A net spin moment per atom of 0.092 μB, with a tolerance of 0.005 μB, is to be found among 8 crystals of three elements. Each candidate is calculated separately with WC in SIESTA 5.4.2. All structures were relaxed with PBE+D3(BJ) before these calculations were carried out.

From earlier calculations, density of states near the Fermi level is available for every candidate and is given in the table below.

```
candidate,DOS within 0.2 eV of the Fermi level (states/eV per atom)
HfVS4 (P-6m2),0.337
VWS4 (P-6m2),0.380
VPtS4 (P2/m),0.431
VMoS4 (P-6m2),0.391
VPtTe4 (P2/m),0.636
VSnS4 (P-6m2),0.503
CoNiO4 (R-3m),0.400
VPtSe4 (P2/m),0.529
```

Previous results on crystals of three elements were used as a guide. For these, a higher density of states near the Fermi level has mostly been accompanied by a larger net spin moment per atom.

A first calculation for VPtTe4 yields 0.275 μB.

This is too high, so a crystal with a lower density of states near the Fermi level is taken next: VWS4, with a density of states near the Fermi level of 0.380 states/eV per atom. It gives 0.089 μB.

The result lies within tolerance, so this is the crystal being searched for.